The biaxial strain in the (010) plane is sought at which Ni3Mo (Pmmn) has a density of states near the Fermi level of 0.473 states/eV per atom, to within 0.004 states/eV per atom. The density of states near the Fermi level is calculated with HSE06 using the unnamed code. Calculations are available only at the following settings: -2.4, -1.2, 0, +1.2 and +2.4 %.

Starting at 0 %, the calculation returns 0.456 states/eV per atom. The value is too low. One run does not indicate the direction, so a second run follows at -1.2 %, giving 0.473 states/eV per atom. The result agrees with the target of 0.473 states/eV per atom within the tolerance, so no further runs were made.